The band gap of crystals that contain arsenic and the search for a target value

Which of 13 crystals that contain arsenic has a band gap of 1.22 eV, within 0.07 eV? To answer this, the band gap was calculated one candidate at a time using LDA in GPAW 26.7.0. All calculations were done on structures that had previously been relaxed with PBEsol. Since the mean atomic mass is already available for every candidate, it is given in the following table.

```
candidate,structure,mean atomic mass (u)
Al3AsP2,P3m1,36.30
Al2In3As4P,Cm,72.91
Na3AsSe3,P2_13,54.40
BiSb6As,R3m,126.81
Ga5SbAs4,Imm2,77.01
CuAsSe2,P-4m2,74.10
Al2AsP,R-3m,39.96
Ga3AsPN,P3m1,54.85
Ca2AsBr,P3m1,58.75
AlGaIn2AsP3,Cm,61.77
Al2AsP,Pmn2_1,39.96
Al4AsP3,P6_3mc,34.47
Al5GaAs6,P3m1,54.51
```

For crystals that contain arsenic, earlier results indicate that a higher mean atomic mass usually goes together with a smaller band gap. This helped in deciding which candidate to try.

The first candidate is Ga3AsPN, whose band gap comes out as 0.00 eV. Since the result is too low, I chose a crystal with a lower mean atomic mass next, namely Al4AsP3 (34.47 u), and it gives 1.60 eV. The result is too high, which points to a higher mean atomic mass. The next candidate is therefore Al2AsP (R-3m), with a mean atomic mass of 39.96 u, and it gives 0.00 eV. The result is too low, which points to a lower mean atomic mass. The next candidate is therefore Al3AsP2, with a mean atomic mass of 36.30 u, and it gives 1.23 eV. This meets the target of 1.22 eV within the tolerance, so the search ends with this crystal after four runs.